At what pressure does the mean nearest-neighbour distance of Co3RuSi8 (Cmmm) come to 2.291 Å, within a tolerance of 0.002 Å? This is settled by calculations at the r2SCAN level in VASP. Calculations are, however, available only at 0, 4, 8 and 12 GPa, so the answer must be drawn from these settings alone.

At 12 GPa, the calculation yields 2.263 Å.

Because pressure usually brings the atoms closer together, a value that is too low indicates which side of the range to explore. The next run, at 8 GPa, yields 2.276 Å.

Drawing a straight line through the two most recent results, one expects the target at roughly 3.4 GPa. At 4 GPa, the nearest available setting, the value is 2.290 Å.

The result lies within the tolerance, so no further runs are needed.

A complete record of the runs, in the order made, is given in the table below.

| pressure (GPa) | mean nearest-neighbour distance (Å) |
|---|---|
| 12 | 2.263 |
| 8 | 2.276 |
| 4 | 2.290 |